## Target volume per atom of B2PN (P-4m2) and the biaxial strain in the (001) plane that yields it

The aim is to find the biaxial strain in the (001) plane that brings the volume per atom of B2PN (P-4m2) to 9.06 Å³, within 0.01 Å³. We answer this with GFN1-xTB in tblite 0.8.0. The available settings are limited to 0, +0.8, +1.6 and +2.4 %.

We start at +2.4 % and obtain 9.16 Å³. The current value is too high. Since stretching a crystal usually gives it more volume, the next run uses +0.8 % and gives 8.97 Å³. The last two runs define a straight line that meets the target at about +1.56 %. We therefore calculate at +1.6 %, the nearest option, which gives 9.07 Å³. This lies within the tolerance of the target, and the search ends here.